We want to find the biaxial strain in the (10-10) plane at which AlN (wurtzite) has a density of 3.211 g/cm³, give or take 0.004 g/cm³. To get there, we run MACE-MPA-0 in MACE. We can only run it at -1, -0.5, 0, +0.5 and +1 %, so those are the settings to pick from.

We start at 0 % and get 3.187 g/cm³. We know that stretching a crystal usually lowers its density. With the current value too low, the sensible next step is −1 %, and that gives 3.232 g/cm³.

A straight line through the last two runs hits the target at about −0.53 %. The nearest setting we can use is −0.5 %, which gives 3.210 g/cm³. So we're within the tolerance, and that ends the search.